This section determines, by LDA calculations in GPAW, the biaxial strain in the (0001) plane that brings the volume per atom of MoSe2 (P6_3/mmc) to 18.46 Å³ with a tolerance of 0.04 Å³. Runs may be carried out at -3, -2, -1 and 0 %, and at no other settings.

A first calculation at 0 % returns 19.31 Å³. It is known that stretching a crystal usually gives it more volume. With the present value too high, the search therefore moves to −1 %, which returns 19.02 Å³. On a linear estimate from the two most recent runs, the target lies near −2.9 %. A run at −3 %, the nearest available setting, gives 18.46 Å³. This run, at −3 %, gives 18.46 Å³, which is close enough to 18.46 Å³. The search took three runs.